## Searching among gallium-doped crystals that contain oxygen for a particular change in volume per atom

My aim was a crystal with a change in volume per atom of -1.37 %, within 0.10 %, chosen from 11 gallium-doped crystals that contain oxygen. I calculated each candidate's change in volume per atom in turn with SevenNet-0+D3(BJ) in SevenNet. I started from earlier calculations, which provide the distance to the site's neighbours of every candidate, as listed below.

```
candidate   crystal structure                                                               defect  mean distance to neighbours (Å)
Na7Al3O8                  P-1                                           Ga-doped, cell of 36 atoms                           1.8717
ScNbSi2O8               I-4m2                                           Ga-doped, cell of 36 atoms                           1.8077
MgZn2Cd2O5                R3m                                           Ga-doped, cell of 30 atoms                           1.8842
SnO2                     Cmmm  Ga-doped, −2.4% biaxial strain in the (110) plane, cell of 24 atoms                           1.9974
MgZnSi2O6                  R3                                           Ga-doped, cell of 40 atoms                           1.9248
MgZnSiO4           I2_12_12_1                                           Ga-doped, cell of 28 atoms                           1.9198
LaSc2AlO6                  R3                                           Ga-doped, cell of 40 atoms                           2.0532
MgZn5O6                  P3m1                                           Ga-doped, cell of 36 atoms                           1.8981
CdSbO3                     R3                                           Ga-doped, cell of 40 atoms                           2.0899
HfGeSn2O8                Cmm2                                           Ga-doped, cell of 24 atoms                           2.0182
NaYC2O6                    C2                                           Ga-doped, cell of 30 atoms                           1.7765
```

In earlier results for gallium-doped crystals that contain oxygen, a larger distance to the site's neighbours is mostly paired with a smaller change in volume per atom. I used that pattern to decide which candidate to try.

The search opens with Ga-doped Na7Al3O8, whose change in volume per atom turns out to be 0.86 %.

That is too high, so next comes a crystal with a larger distance to the site's neighbours: Ga-doped SnO2, with 1.9974 Å. It gives -0.34 %.

Since the value is too high, I chose Ga-doped HfGeSn2O8, with a distance to the site's neighbours of 2.0182 Å, which is larger. The result is -1.38 %.

This is the crystal I was looking for, and the search ends after three runs.